Which of the aluminium-doped crystals has the wanted maximum gap near the Fermi level?

Using tblite 0.8.0 with GFN1-xTB, candidates from 9 aluminium-doped crystals are calculated one by one until the maximum gap near the Fermi level matches 0.847 eV within 0.060 eV. Before starting, look at the distance to the site's neighbours of the candidates, which earlier calculations provide:

| candidate | crystal structure | defect | mean distance to neighbours (Å) |
|---|---|---|---|
| SiC | I-4m2 | Al-doped, +0.5% biaxial strain in the (001) plane, cell of 32 atoms | 2.064 |
| Si5Ge7 | P3m1 | Al-doped, cell of 36 atoms | 2.504 |
| TiSi4C5 | Cm | Al-doped, cell of 30 atoms | 2.066 |
| Si5Ge3 | Cm | Al-doped, cell of 32 atoms | 2.490 |
| BN | wurtzite | Al-doped, cell of 48 atoms | 1.787 |
| Si7Ge8Sn | Cm | Al-doped, cell of 32 atoms | 2.490 |
| SiGe | wurtzite | Al-doped, cell of 36 atoms | 2.508 |
| BP | – | Al-doped, sheet, cell of 32 atoms | 2.253 |
| Si7Ge3 | R3m | Al-doped, cell of 30 atoms | 2.495 |

For aluminium-doped crystals, the distance to the site's neighbours and the maximum gap near the Fermi level mostly move in opposite directions in earlier results, with a larger distance to the site's neighbours going with a smaller maximum gap near the Fermi level. The choice below follows this. As a first candidate, Al-doped SiC gives 1.769 eV. The result is too high, so the search moves to a larger distance to the site's neighbours. For Al-doped TiSi4C5, with 2.066 Å, the value is 0.881 eV. That is within the tolerance, so this crystal is the answer, found after two runs.